ZnF2 (rutile): finding the pressure that gives the wanted density

To find the pressure at which the density of ZnF2 (rutile) comes to 5.406 g/cm³ (within 0.020 g/cm³), I ran PET-MAD-S 1.6 calculations in UPET 0.3.1. The available runs are at 0, 3, 6, 9 and 12 GPa, and computing at any other setting was not possible.

The first run, at 0 GPa, gives 4.964 g/cm³. So far the result is too low, and pressure raises the density. That points to 6 GPa, and running it gave 5.204 g/cm³. Drawing a straight line through the last two points puts the target near 11.1 GPa. At 12 GPa, the closest setting available, the result is 5.412 g/cm³. With that, the target is met within tolerance and no further runs are needed.